At which biaxial strain in the (11-20) plane does the volume per atom of Al4C3 (R-3m) come to 12.145 Å³, within 0.040 Å³? This is found out here by a series of calculations with SevenNet-l3i5, carried out in SevenNet. Calculations can be run only at the following settings: 0, +1.2, +2.4 and +3.6 %.

First, the calculation is run at 0 %, giving 11.656 Å³. The result obtained so far is too low. This can be corrected by using the fact that stretching a crystal usually gives it more volume. On that basis +2.4 % is chosen, giving 12.052 Å³. The value has moved towards the target, but not far enough. So the setting is moved further in the same direction, to +3.6 %, where 12.259 Å³ is obtained. For the target of 12.145 Å³, the two neighbouring settings +2.4 % and +3.6 % bracket the value, but each misses it by more than the tolerance. The closest result is therefore taken: 12.052 Å³, obtained with +2.4 %. A linear estimate places the target at about +2.9 %.

For reference, every run made so far is given below, in order.

```json
[
  {"strain (%)": 0, "volume per atom (Å³)": 11.656},
  {"strain (%)": 2.4, "volume per atom (Å³)": 12.052},
  {"strain (%)": 3.6, "volume per atom (Å³)": 12.259}
]
```